### Search over the pressure for a target volume per atom of NiSe (NiAs type)

The aim was to find the pressure at which the volume per atom of NiSe (NiAs type) reached 14.659 Å³ within 0.040 Å³. This was determined from r2SCAN calculations in GPAW. The grid of settings comprised 0, 2.5, 5 and 7.5 GPa only.

The first run, at 0 GPa, gave 15.223 Å³.

Because pressure lowers the volume per atom, and the result up to that point was too high, 2.5 GPa was chosen next. It gave 14.937 Å³.

A straight line through the last two runs reached the target at about 4.9 GPa. The nearest available setting was 5 GPa, which gave 14.678 Å³.

This lay close enough to the target of 14.659 Å³, and the search stopped after three runs.